Search among crystals that contain rhodium for a crystal with a given density

We search 9 crystals that contain rhodium for a density of 2.8 g/cm³, within 0.3 g/cm³, with one PBEsol calculation in CP2K per candidate. Each candidate's mean atomic mass, already known, is listed in the table.

```
candidate,structure,mean atomic mass (u)
Li4RhH4,I4/m,15
NbAlRh2,P4/mmm,81
Sc6RhTe2,P-62m,70
RhTe,rock salt,115
NbRhIr2,P4/mmm,145
Ti4Al7Rh,Pmmm,40
HfRh3B,Pm-3m,100
RhRu,P-3m1,102
CaRh2P2,I4/mmm,62
```

Previous results for crystals that contain rhodium link a higher mean atomic mass mostly to a higher density, and the choice is based on this. The first candidate, Sc6RhTe2, gives 5.4 g/cm³. Too high. The next candidate has a lower mean atomic mass: Ti4Al7Rh, at 40 u, gives 4.3 g/cm³. A lower mean atomic mass should lower the result, so Li4RhH4 (15 u) is calculated next, giving 2.8 g/cm³. This is the crystal sought, and the search ends.